The aim is to find the biaxial strain in the (0001) plane that brings the density of ScAlN2 (P3m1) to 3.46 g/cm³, within a tolerance of 0.01 g/cm³. The calculations are carried out with PBE in VASP. It should be recorded that runs were possible at -4.5, -3, -1.5 and 0 % and at no other settings.

The series began at 0 %, with a result of 3.30 g/cm³. It is known that stretching a crystal usually lowers its density. As the present value is too low, the search moved to −3 %, which gave 3.40 g/cm³. The last two results, joined by a straight line, indicate roughly −4.8 %. At −4.5 %, the closest setting, the result was 3.46 g/cm³. The target is thus met within the tolerance, and the search concludes.